### Picking a crystal by minimum direct gap among crystals of space group P4/mmm

Among 9 crystals of space group P4/mmm, I looked for one with a minimum direct gap of 8.54 eV, give or take 0.09 eV. Each candidate was calculated separately with r2SCAN in Quantum ESPRESSO. The crystal structures were relaxed beforehand with a different method, PBEsol.

Here are the candidates with their known mean atomic mass:

```
candidate  mean atomic mass (u)
La2MgTiO6                 44.60
KLaTi2O6                  36.97
RbKIBr                    82.84
LiLaTi2O6                 33.76
RbKMg2F6                  28.72
MgZnO2                    30.42
Ba2ZrTiO6                 50.97
NaLaTi2O6                 35.36
NaAgF2                    42.21
```

Earlier results for crystals of space group P4/mmm show that a higher mean atomic mass mostly goes with a smaller minimum direct gap, so that's a useful guide for picking the next candidate. Starting with MgZnO2, the calculated minimum direct gap is 3.58 eV. The value falls short, so the search moves to a lower mean atomic mass. RbKMg2F6, with 28.72 u, comes out at 8.53 eV. It's within the tolerance, so this is the one. Total: two runs.